We determine the pressure at which the lattice parameter c of Ni3PdSi2 (P-3m1) reaches 5.157 Å, within 0.003 Å, using PBEsol calculations in SIESTA. Calculations are available only at 0, 1.5, 3, 4.5 and 6 GPa.

The first run, at 3 GPa, gives 5.141 Å. It is known that pressure usually shortens the lattice parameters. As the result was too low, the search moved to 1.5 GPa and obtained 5.156 Å. The result meets the target of 5.157 Å within the tolerance, ending the search after two runs.